Here we're looking for the biaxial strain in the (0001) plane that gives GaInO3 (R-3) a band gap of 3.10 eV, within 0.03 eV. The calculations are done with HSE06@PBE in GPAW 26.7.0. The atomic positions and cells were relaxed with PBEsol first. Keep in mind that the choices are -2.4, -1.2, 0, +1.2 and +2.4 %. We can't do a run at any other setting.

We start at 0 % and get 3.28 eV. We're over the target. To see which way things go, we try +2.4 %, and that gives 2.91 eV. If you draw a straight line through the last two points, it reaches the target near +1.2 %. So we go to +1.2 %, the closest available, and get 3.11 eV. That lands inside the tolerance around the target of 3.10 eV, so we stop.